The aim is to find the biaxial strain in the (110) plane at which Al5As2P3 (I-4m2) has a band gap of 1.24 eV, to within 0.01 eV. Calculations use PBEsol in VASP 6.6.1. The available settings are -2.25, -1.5, -0.75 and 0 %. No other settings can be run.

We start at 0 %. The result is 1.30 eV. The first run used a setting at one end of the range. Its result was too high. Only settings on one side remain, so the next run uses −0.75 %. It gives 1.24 eV. The result meets the target of 1.24 eV within the tolerance. The search ends after two runs.